Among 10 crystals that contain arsenic, a band gap of 1.59 eV, within 0.06 eV, is sought. Each candidate is calculated in turn with rSCAN in GPAW 26.7.0. The structures used here were relaxed with PBEsol in advance.

For all candidates the mean atomic mass is known and listed below.

```
candidate            mean atomic mass (u)
AlGa2As2P (Pm)                      57.87
Ga4Sb2AsP (Cm)                      78.54
In6AsP5 (Cm)                        76.56
Ga4As2PN (I-4)                      59.21
ZnSnAs2 (I-42d)                     83.48
AlGa2InAs2N2 (P3m1)                 57.39
In2SbAs (P-4m2)                    106.58
NaSn2As2 (R-3m)                     82.05
AlInSbAs (P3m1)                     84.62
Al2AsP (P3m1)                       39.96
```

Within crystals that contain arsenic, earlier results show mean atomic mass and band gap mostly moving in opposite directions, a higher mean atomic mass with a smaller band gap. This guides the search.

First candidate: ZnSnAs2. Its band gap comes out as 0.33 eV.

The value falls short of the target, so the next candidate has a lower mean atomic mass. Al2AsP, at 39.96 u, gives 1.58 eV.

This meets the target within the tolerance, so the search ends here with this crystal.